Calculations with PBEsol, performed in the unnamed plane-wave code, were used to establish at which pressure the lattice parameter c of Cu3AsSe3S (R3m) came to 9.378 Å within a tolerance of 0.010 Å. Only the settings 0, 1, 2 and 4 GPa were accessible to the calculations.

The search began at 2 GPa, where the result was 9.284 Å. The current value was too low, and because pressure usually shortens the lattice parameters, the search turned to the side this implied. At 1 GPa the result was 9.331 Å. From a linear estimate based on the last two runs, the target was expected at about 0.0 GPa. The next run, at 0 GPa, gave 9.383 Å. The search was completed at 0 GPa, where the value of 9.383 Å met the target.